We want a crystal with a formation energy of -2.242 eV/atom, give or take 0.070 eV/atom, from a set of 13 crystals that contain hafnium. Each candidate gets its own PBEsol calculation in GPAW.

The mean atomic mass of every candidate is already known and listed below.

| candidate | structure | mean atomic mass (u) |
|---|---|---|
| ZrHfC2 | P4/nmm | 73 |
| HfTiPb2O6 | Imm2 | 74 |
| HfMoN2 | Pmmn | 76 |
| HfCoPtSi2 | I-4m2 | 98 |
| HfNbRuN3 | P3m1 | 69 |
| ZrHf4Ta5Si6 | P3 | 117 |
| Zr3HfSi2Ge2 | Pm | 82 |
| Hf2NiPtSi4 | Pm | 90 |
| Zr2HfTiN4 | P-6m2 | 58 |
| HfTi2SiO8 | Pmm2 | 36 |
| ZrHfCrN3 | P3m1 | 61 |
| HfSn3O8 | P2/m | 55 |
| HfVSe4 | Cmmm | 91 |

For crystals that contain hafnium, the mean atomic mass and the formation energy have mostly risen together in earlier results. So we pick candidates with that in mind.

1. First up is Zr3HfSi2Ge2, with a formation energy of -0.934 eV/atom.
2. The result is too high. We move to HfSn3O8, whose mean atomic mass is lower at 55 u, and get -2.198 eV/atom.

This is the one. No further candidates are needed.